# Screening crystals of space group Cm for a given effective hole mass

To find which of 14 crystals of space group Cm has an effective hole mass of 0.27 mₑ within 0.02 mₑ, we run PBE calculations in VASP, one candidate at a time. Earlier calculations give the minimum direct gap of each candidate, as listed below.

```
candidate	minimum direct gap (eV)
Lu4S5O	2.30
Zn5Te3Se2	0.86
Al3Ga2Sb3As2	0.36
Ti2SnPb3O9	2.21
Al8In2Sb5P5	0.54
Al8SbP7	0.56
MgZn3Se4	1.39
ScAl3O6	4.32
Al2B3P2N3	1.57
AlGa2P2N	0.44
MgZn4O5	1.06
GePb4Te2Se3	0.48
ZnCd5Se5S	0.59
Al2Ga5InN8	1.63
```

For crystals of space group Cm, a larger minimum direct gap has mostly gone along with a larger effective hole mass in earlier results. That trend guides which candidate to try.

Our first calculation, for Ti2SnPb3O9, yields 0.67 mₑ.

Since the result is above the target, the next candidate should have a smaller minimum direct gap. We pick MgZn3Se4 (1.39 eV), which gives 0.32 mₑ.

From a linear estimate based on the last two results, the target lies at a minimum direct gap of about 1.27 eV. Among those left, MgZn4O5 is nearest (1.06 eV) and gives 0.54 mₑ.

Against the rule of thumb, the result for MgZn4O5 moved away from the target, so the minimum direct gap is clearly not all that counts. The search continues. Since the result is above the target, the next candidate should have a smaller minimum direct gap. We pick Al8SbP7 (0.56 eV), which gives 0.33 mₑ.

A straight line through the last two results puts the target at a minimum direct gap of about 0.42 eV. Of the remaining candidates, AlGa2P2N (0.44 eV) comes closest, and it gives 0.50 mₑ.

This moves away from the target despite the rule of thumb, a reminder that the minimum direct gap is only a rough guide. We continue with AlGa2P2N set aside. Since the result is above the target, the next candidate should have a smaller minimum direct gap. We pick Al3Ga2Sb3As2 (0.36 eV), which gives 0.28 mₑ.

That makes it the crystal the search was after, and it ends after six runs.